Which of 12 crystals that contain cobalt has a Sommerfeld coefficient of 10.2 mJ/(K²·mol of atoms), within 0.8 mJ/(K²·mol of atoms)? We answer this one candidate at a time. Each calculation uses PBEsol+DMFT in w2dynamics. Before these calculations, the structures had been relaxed with PBEsol. The DMFT results are for the paramagnetic state at 600 K.

Earlier calculations give the maximum instantaneous d-shell moment of each candidate. The table lists these values.

```
candidate     structure  max. instantaneous moment of a d shell (μB)
Co3Ni2IrRu2        Pmmm                                          1.6
AlCo3        Cu3Au type                                          1.5
Sc2CoPb          P4/mmm                                          1.4
CoNi7             Fm-3m                                          1.8
Co6CuPd            Pmm2                                          1.6
Co3Pt        Cu3Au type                                          1.7
CoIr2Ru              Cm                                          1.6
CoRu5Sn6           C2/m                                          1.6
FeCo3Si2           P3m1                                          1.7
LiCo2Si         Heusler                                          1.3
CoAg               R-3m                                          1.8
CoNi4              C2/m                                          1.7
```

For crystals that contain cobalt, maximum instantaneous d-shell moments and Sommerfeld coefficients mostly rise together in earlier results. So a larger maximum instantaneous d-shell moment points to a larger Sommerfeld coefficient. The choice follows this rule.

First candidate: Co6CuPd, with a Sommerfeld coefficient of 15.5 mJ/(K²·mol of atoms). The value is too high. We choose AlCo3, whose maximum instantaneous d-shell moment is smaller, at 1.5 μB. It returns 10.4 mJ/(K²·mol of atoms). That is the crystal we wanted. The search took two runs.